The target is a density of 6.40 g/cm³, within 0.10 g/cm³. There are 10 crystals of four elements to choose from. Each is calculated in turn with PBE+D3(BJ) in GPAW. The table below gives the mean atomic mass of each candidate, which is already known.

```
candidate           mean atomic mass (u)
V2W2SeS7 (Pm)                      64.41
NbW3Se4S4 (Pm)                     90.71
Ti2ReMoS8 (P3m1)                   52.86
VMoTe2S2 (P3m1)                    77.70
W3MoSe7S (P3m1)                   102.69
ZrHfSeS3 (P3m1)                    74.14
Nb2ReWS8 (P-6m2)                   67.70
CuBiI2Br2 (P2/m)                  114.36
ZrPtSe2S2 (Pm)                     84.73
Al8Te3Se3S2 (P3m1)                 56.23
```

We choose candidates using a trend in earlier results for crystals of four elements. In these, the density is mostly higher when the mean atomic mass is higher.

The search begins with Ti2ReMoS8. Its density is 4.96 g/cm³. The value falls short of the target. ZrHfSeS3, whose mean atomic mass is higher at 74.14 u, is calculated next. It gives 5.52 g/cm³. Joining the last two results by a straight line points to a mean atomic mass near 107.58 u. W3MoSe7S is nearest among those left, with 102.69 u, and gives 8.76 g/cm³. A straight line through the last two results puts the target at a mean atomic mass of about 81.89 u. Of the candidates left, ZrPtSe2S2 comes nearest, with 84.73 u. It gives 6.75 g/cm³. A linear estimate from the last two results gives a mean atomic mass of about 81.60 u. The closest remaining candidate is VMoTe2S2, at 77.70 u. It gives 6.44 g/cm³. This is the crystal we were looking for. No more candidates are needed.